Using PySCF with RPBE, we searched for the biaxial strain in its plane that brought the effective hole mass of PtSnSe2S2 (single layer) to 0.505 mₑ, within a tolerance of 0.005 mₑ. The geometries were taken from an earlier relaxation with PBE. Only the settings -1.2, 0, +1.2 and +2.4 % were available for the calculations.

The starting point was 0 %, with a result of 0.442 mₑ. With the value below the target and only one run available, the direction was unknown. A second run at +1.2 % gave 0.471 mₑ. A straight line through the last two runs reached the target at about +2.6 %. The nearest available setting, +2.4 %, gave 0.507 mₑ. With this value within the tolerance, the search ended.